We want the biaxial strain in the (001) plane at which KNbO3 (cubic perovskite) has a minimum direct gap of 2.50 eV, to within 0.01 eV. To find it we run LAK in VASP at several settings. The setup allows runs at 0, +0.75, +1.5 and +2.25 % and at nothing in between.

A first calculation at 0 % yields 2.60 eV.

With the first run at an end of the range and its value too high, there is just one side left to search. Next in line is +0.75 %, giving 2.56 eV.

The last step went the right way but not far enough, so we go further, to +2.25 %. It gives 2.46 eV.

A linear estimate from the last two runs points to about +1.65 %. We run at the closest available setting, +1.5 %, and get 2.51 eV.

That meets the target of 2.50 eV within the tolerance, so no further runs are needed.

All runs from the steps above are gathered here in order of execution.

| strain (%) | minimum direct gap (eV) |
|---|---|
| 0 | 2.60 |
| 0.75 | 2.56 |
| 2.25 | 2.46 |
| 1.5 | 2.51 |